Calculations with PBE, performed with VASP 6.6.1, are used to establish at which biaxial strain in the (010) plane the band gap of Na2CO3 (C2/m) comes to 3.78 eV within 0.01 eV. The settings open to calculation are restricted to 0, +1, +2 and +3 %.

The starting point is +3 %, for which 3.62 eV is found. A value that is too low was obtained in the first run, which used the end point of the range of settings. The remaining settings all lie on one side of it, and +1 % is taken next. It gives 3.78 eV. With this result the target of 3.78 eV is reached within the tolerance, and the search is ended.